Among 8 crystals that contain carbon, one is to be found whose effective electron mass equals 1.2 mₑ within a tolerance of 0.1 mₑ. The candidates are calculated one after another, with MS2 in VASP. All structures used here had been relaxed beforehand, with PBEsol. Earlier calculations provide the minimum direct gap for every candidate, as given in the following table.

| candidate | minimum direct gap (eV) |
|---|---|
| Si4PbC5 (I-4) | 2.660 |
| CdCO3 (R-3c) | 4.047 |
| HfSi3C4 (P-4m2) | 1.192 |
| ZnCO3 (R-3c) | 4.896 |
| BPC2 (Pmm2) | 1.293 |
| TiSiC2 (P3m1) | 1.289 |
| MgCO3 (R-3c) | 6.128 |
| Si3CO8 (C2) | 6.380 |

The selection is guided by earlier results for crystals that contain carbon, in which a larger minimum direct gap mostly accompanies a larger effective electron mass.

A first calculation is made for TiSiC2, giving 0.3 mₑ. A value below the target calls for a crystal with a larger minimum direct gap. The choice falls on MgCO3 (6.128 eV), which yields 1.2 mₑ. This result is within the tolerance of the target, so the search among the crystals is complete.